Finding the share of Se replaced by Te that gives AlCuSeS (P-4) a chosen transverse speed of sound

This section looks for the share of Se replaced by Te that gives AlCuSeS (P-4) a transverse speed of sound of 2.47 km/s, allowing a tolerance of 0.01 km/s. The calculations were carried out with PET-MAD-S 1.6+D3(BJ) in UPET 0.3.1. The calculations were limited to the settings 25, 50, 75 and 100 %. Any answer therefore refers to one of these values rather than to a point in between.

A first run was made at 25 %, and the result is 2.64 km/s.

The first run used the setting at one end of the available range, and the value it gave was too high. This meant that only the settings on one side of it were left to try, so the next run used 50 %, which gave 2.59 km/s.

The change was in the right direction but too small, so a run was made further along at 75 %, giving 2.54 km/s.

The value moved towards the target without reaching it, so 100 % was tried next and gives 2.47 km/s.

This lies close enough to the target of 2.47 km/s, and the search was therefore stopped after four runs.